### Which of the crystals of three elements has the desired band gap?

One at a time, 12 crystals of three elements are examined with revPBE+D3 in SIESTA 5.4.2 to find a crystal whose band gap comes to 1.14 eV, within 0.10 eV.

As a guide, the following table gives the mean atomic mass of each crystal, already known.

```
candidate	structure	mean atomic mass (u)
Zn3CdTe4	Pm	102
Al5BiP4	I-4	47
SrSnO3	Imma	51
Zn2CdTe3	C222_1	104
ZnSiO3	R32	28
RbCdF3	cubic perovskite	51
ZnPbTe2	P-4m2	132
NaInO2	R-3m	42
Hg3SeS2	Imm2	124
Zn3HgSe4	P-43m	89
AlGaO3	R3c	29
AlGa3O6	Cm	33
```

In crystals of three elements, as earlier calculations show, a higher mean atomic mass mostly coincides with a smaller band gap. The search takes this tendency as its guide.

The first candidate is ZnSiO3, whose band gap comes out as 3.26 eV.

The result exceeds the target, and the search turns to a higher mean atomic mass. The choice is Zn3CdTe4, at 102 u, which yields 1.21 eV.

This is the crystal the search was meant to find, and it took two runs to reach it.